In this example, the question is at which biaxial strain in the (0001) plane the density of Mo2Se3S (P3m1) reaches 6.657 g/cm³, within 0.020 g/cm³. To answer it, we run calculations with PBE+D3(BJ) in GPAW. Keep in mind that runs can only be done at the following settings: -1.5, -0.75, 0, +0.75 and +1.5 %.

At 0 %, the first run comes out at 6.702 g/cm³. So far the value is too high. Since stretching a crystal usually lowers its density, the next setting should lie on the side this points to, so we try +1.5 %. It gives 6.546 g/cm³. Using a straight line through the two latest results, the estimate is about +0.43 %. The closest setting we can use is +0.75 %, and it yields 6.626 g/cm³. No setting gives a result within the tolerance. The two neighbours 0 % and +0.75 % have results on either side of the target of 6.657 g/cm³, and +0.75 % is the closer of them with 6.626 g/cm³. A straight line between the two results would meet the target at about +0.44 %.